**Dependence of the mean nearest-neighbour distance of GaInAsN (P3m1) on strain along [1-100] under uniaxial stress**

The target is a mean nearest-neighbour distance of 2.2612 Å for GaInAsN (P3m1), to within 0.0010 Å. The setting varied is strain along [1-100] under uniaxial stress, and each run uses PET-OMat-S in UPET 0.3.1. The data cover the settings 0, +1.2, +2.4 and +3.6 % and no others.

Starting at 0 % yields 2.2680 Å. Too high a value at the very first setting, which lies at one end of the range, leaves settings on one side only. Of these, +1.2 % is tried next and gives 2.2608 Å. The search is complete after two runs, since the result lies within the tolerance. Interpolation between the runs places an exact 2.2612 Å at roughly +1.13 %.